### Which pressure gives EuPd2Ge2 (P4/nmm) the wanted lattice parameter a

Goal: a lattice parameter a of 4.3394 Å for EuPd2Ge2 (P4/nmm), within 0.0100 Å, by choice of pressure. The runs are done with CHGNet 0.3.0 in the chgnet package. Only the settings 0, 4, 8 and 12 GPa are available for runs.

A first run at 0 GPa returns 4.4384 Å. So far the result is too high. We know that pressure usually shortens the lattice parameters. This points to 4 GPa as the next setting, which gives 4.3439 Å. The result lies within the tolerance, and the target of 4.3394 Å is met after two runs.